### Tuning the volume per atom of GaInN2 (P3m1) through the strain along [1-100] under uniaxial stress

The question was at which strain along [1-100] under uniaxial stress the volume per atom of GaInN2 (P3m1) reached 13.58 Å³, within 0.01 Å³. We answered it with PET-MAD-S 1.6 calculations in UPET 0.3.1. We could run the calculations at -2.4, -1.2, 0, +1.2 and +2.4 % and at no other settings.

The search began at -1.2 %, which gave 13.37 Å³. We had a value that was too low. The physics was clear: stretching a crystal usually gives it more volume. So 0 % came next. Its result was 13.44 Å³. From the last two runs, a straight line gave about +2.4 %. We took +2.4 %, the closest available. It gave 13.58 Å³. The target was 13.58 Å³, and this result fell within the tolerance. The search ended.